Among 11 films that contain phosphorus, the one with an ionisation energy of 5.40 eV, within 0.03 eV, is sought. The ionisation energy is calculated for one candidate at a time with LDA in SIESTA 5.4.2. Structural relaxation was carried out with r2SCAN before the calculations reported here.

The band gap of each candidate, known from earlier calculations, is listed in the following table.

| candidate | crystal structure | film | band gap (eV) |
|---|---|---|---|
| Al5SbAs3P(11-20) | R3m | 4.0 Å | 2.0 |
| In2AsP(11-20) | R3m | 4.2 Å | 1.7 |
| Ga5P4N(100) | Imm2 | 7.4 Å | 1.4 |
| AlGaPN(11-20) | P3m1 | 5.2 Å | 1.1 |
| Ba2Sr2P2O(100) | I4/mmm | 9.6 Å | 1.2 |
| Ga2In3As3P2(11-20) | R3m | 6.2 Å | 0.5 |
| Al3GaInP5(11-20) | R3m | 3.9 Å | 2.1 |
| GaIn2AsP2(010) | Cc | 18.5 Å | 0.9 |
| Al2PN(11-20) | P3m1 | 5.2 Å | 1.3 |
| GaP(11-20) | wurtzite | 3.8 Å | 1.9 |
| Ga3Sb2P(100) | Imm2 | 6.2 Å | 0.2 |

In earlier results for films that contain phosphorus, the band gap and the ionisation energy mostly increase together. This relation, limited to films that contain phosphorus, served as a guide in the search.

1. The first candidate is Ba2Sr2P2O(100), for which an ionisation energy of 1.73 eV is obtained.
2. With the result below the target, Al3GaInP5(11-20) is selected next for its larger band gap of 2.1 eV. This yields 5.86 eV.
3. Assuming a linear relation between the last two points, the target corresponds to a band gap of roughly 2.0 eV. Among the candidates left, Al5SbAs3P(11-20) is closest at 2.0 eV, and it yields 5.65 eV.
4. With the result above the target, GaP(11-20) is selected next for its smaller band gap of 1.9 eV. This yields 5.77 eV.
5. For GaP(11-20), the deviation from the target increased rather than decreased, indicating that the band gap does not fully account for the result. The search proceeds nonetheless. Since the value is too high, the search moves to a smaller band gap. For In2AsP(11-20), with 1.7 eV, 5.41 eV is obtained.

As this value lies within the tolerance of the target, the search among the crystals was concluded with this candidate.